We look for the pressure that brings the Fermi velocity of ReO3 (ReO3 type) to 8.929 ×10⁵ m/s, to within 0.030 ×10⁵ m/s, with rev-vdW-DF2 calculations run in VASP 6.6.1. Runs can be done only at 0, 5, 10 and 20 GPa.

We start at 0 GPa and obtain 8.292 ×10⁵ m/s. Since the first run, at an extreme setting, came out too low, the search can only move in one direction. 10 GPa is next and yields 8.637 ×10⁵ m/s. A straight line through the last two results points to roughly 18.5 GPa. We take 20 GPa, the nearest setting available, and get 8.941 ×10⁵ m/s. The result is close enough to 8.929 ×10⁵ m/s, and the search ends here.